One at a time, 8 crystals of space group P-62m are calculated with OFR2 in VASP until one shows a lattice parameter a of 4.831 Å, within 0.100 Å.

Listed below is the mean atomic mass of every candidate, which is known in advance.

| candidate | mean atomic mass (u) |
|---|---|
| Ti2Si | 41.3 |
| Sc2Si | 39.3 |
| ScTi5 | 47.4 |
| Zr3Al3PdIr2 | 93.9 |
| Zr3Al3PdRh2 | 74.1 |
| Al6Sb5As | 70.5 |
| Pt5Mo | 178.6 |
| Pd5Mo | 104.7 |

Since earlier results for crystals of space group P-62m show a higher mean atomic mass mostly going with a smaller lattice parameter a, the candidates are chosen accordingly.

Calculated first, Zr3Al3PdRh2 gives 7.179 Å. Too high a result calls for a higher mean atomic mass, and Pd5Mo, with 104.7 u, gives 4.772 Å. The crystal thus meets the target within the tolerance, and the search ended.